**Crystals of space group P4/mmm screened for formation energy**

We look for a formation energy of -2.369 eV/atom, within 0.100 eV/atom, among 13 crystals of space group P4/mmm. Each candidate gets its own rev-vdW-DF2 calculation in VASP. The volume per atom of every candidate has been calculated before. These values appear in the table.

```
candidate  volume per atom (Å³)
Ge2TeSe                    24.7
ZnO                        14.4
Li2MgCdF6                  14.6
TaNbSi4                    14.7
Cd4Se3S                    22.5
Nb2AgRu                    16.6
Sc2GaAg                    19.2
TaAlPb2O6                  12.4
Li2MgCuF6                  12.0
BaLaC12                    14.9
LuAl2BiO6                  10.3
ZnCdO2                     12.3
TiTaPb2O6                  12.9
```

Earlier work on crystals of space group P4/mmm links volume per atom to formation energy. A larger volume per atom mostly comes with a higher formation energy. The choice of candidates follows this.

We start with Li2MgCuF6, which gives -2.593 eV/atom.

The value falls short. A larger volume per atom should help, so TiTaPb2O6 (12.9 Å³) is next. It gives -2.422 eV/atom.

The result matches the target within the tolerance. The search ends with this crystal after two runs.